The aim is to find, among 10 crystals that contain barium, one with a band gap of 3.959 eV within 0.090 eV. Candidates are calculated one at a time with HSE06 in VASP 6.6.1. From earlier calculations, the candidates have the following values of formation energy.

```
candidate	structure	formation energy (eV/atom)
Ba3Se2S	Immm	-2.295
BaGa2O4	P6_322	-2.333
Ba2ZrGeO6	P4/mmm	-2.844
Ba3Zr2PbO9	P-3m1	-2.903
BaAgSeF	P4/nmm	-2.226
BaZrAl2O6	R32	-3.026
Ba2HfTiO6	Fm-3m	-3.417
Ba2Ca2BiPS	I4mm	-1.388
BaSrZn2O4	Amm2	-2.140
BaSnO3	cubic perovskite	-2.304
```

Among crystals that contain barium, a higher formation energy has in earlier results mostly gone with a smaller band gap. The search makes use of this.

The first candidate is Ba3Se2S, whose band gap comes out as 2.908 eV.

The result falls short of the target, so the search turns to a lower formation energy. With Ba2ZrGeO6, whose formation energy is -2.844 eV/atom, the value is 3.488 eV.

The last two results, joined by a straight line, point to a formation energy near -3.290 eV/atom. The closest remaining candidate, Ba2HfTiO6 (-3.417 eV/atom), gives 3.997 eV.

This crystal fulfils the requirement. No further candidates are examined.